PET-OMAD-S calculations in UPET 0.3.1 locate the biaxial strain in the (001) plane that gives SiO2 (rutile) a density of 4.30 g/cm³, within 0.01 g/cm³. The available runs cover -3.6, -2.4, -1.2 and 0 % and no settings in between.

At 0 %, the first run yields 4.23 g/cm³. The current result is too low, and stretching a crystal usually lowers its density. The search therefore tries −1.2 % next and obtains 4.30 g/cm³. That meets the target of 4.30 g/cm³ within the tolerance, and the search stops.